This section determines, by PW91 calculations in SIESTA 5.4.2, the share of Al replaced by In for which the density of YAl3N4 (Cmmm) is 5.07 g/cm³, within 0.20 g/cm³. The setting can take only the values 0, 33.3, 66.7 and 100 %, and no others are available for calculation.

The initial run is made at 100 % and gives 7.40 g/cm³. At the limit of the range the value obtained was higher than required. The search therefore moves inward to 33.3 %, for which the calculation gives 5.54 g/cm³. The direction was correct, though the step was too small. At 0 %, further along, the result is 4.58 g/cm³. For 33.3 % the result was 5.54 g/cm³, the closest obtained to the target of 5.07 g/cm³. It nevertheless lies outside the tolerance, as does the result for the other neighbouring setting, and no setting between 0 % and 33.3 % is available. Linear interpolation between them gives about 17 %.

The following table gives all runs in order of execution.

<table>
<tr><th>share replaced (%)</th><th>density (g/cm³)</th></tr>
<tr><td>100</td><td>7.40</td></tr>
<tr><td>33.3</td><td>5.54</td></tr>
<tr><td>0</td><td>4.58</td></tr>
</table>